# Finding the pressure that gives In2SeS (P6_3mc) a chosen lattice parameter a

For In2SeS (P6_3mc), the lattice parameter a should reach 3.9169 Å, within 0.0050 Å. The task is to find the pressure at which this happens. Each run is a PBE+D3(BJ) calculation in GPAW. The set of possible settings is 0, 1, 2 and 4 GPa, and no others can be run.

A first run is made at 4 GPa. It gives 3.8343 Å.

So far the result is too low. Since pressure usually shortens the lattice parameters, the next setting should be 1 GPa. The run with 1 GPa gives 3.9137 Å. This result is within the tolerance of the target. The search ends here.